## Searching crystals of space group P-6m2 for one with a wanted degree of spin polarisation near the Fermi level

Here is how I searched the 9 crystals of space group P-6m2 for one with a degree of spin polarisation near the Fermi level of 93 %, to within 2 %. Each degree of spin polarisation near the Fermi level was calculated separately with r2SCAN+rVV10 in VASP 6.6.1. Earlier calculations give the mean nearest-neighbour distance for every candidate, and I have collected these in the following table.

```
candidate,mean nearest-neighbour distance (Å)
VMoP2I2,2.541
ReMoTe4,2.712
ZrCrN2,2.183
VMoP2F2,2.342
VWS4,2.381
VWSe2S2,2.449
Cr2SbTe,2.794
MnTeS,2.568
ReMoS4,2.398
```

Since earlier results for crystals of space group P-6m2 show that a larger mean nearest-neighbour distance mostly comes with a higher degree of spin polarisation near the Fermi level, I let this guide the choice. The search began with VMoP2F2, at 47 %. Being too low, the result pointed to a crystal with a larger mean nearest-neighbour distance. That was Cr2SbTe, at 2.794 Å, with a result of 92 %. This time the result was 92 % for Cr2SbTe, close enough to 93 %, and two runs had been enough.